Among 10 crystals of space group P4/mmm that contain fluorine, one with a lattice parameter a of 3.77 Å within 0.03 Å is sought. The calculations use PBEsol in ABINIT 10.8.3, one candidate at a time. For all candidates the mean atomic mass is known in advance, as the table shows.

| candidate | mean atomic mass (u) |
|---|---|
| CsWN2F | 73 |
| CsPbIF2 | 101 |
| KWN2F | 54 |
| RbWN2F | 63 |
| CsAgClF | 74 |
| InHF2 | 38 |
| NbSF2 | 41 |
| CsRbClF | 68 |
| Cs2BrF | 91 |
| InH2F | 34 |

Guiding the choice is a rule from earlier results for crystals of space group P4/mmm that contain fluorine: a higher mean atomic mass mostly comes with a larger lattice parameter a.

The first candidate is CsRbClF, with a lattice parameter a of 4.64 Å. Since the result is above the target, InH2F is chosen next for its lower mean atomic mass of 34 u. Its result is 3.77 Å. Being within the tolerance, this crystal concludes the search.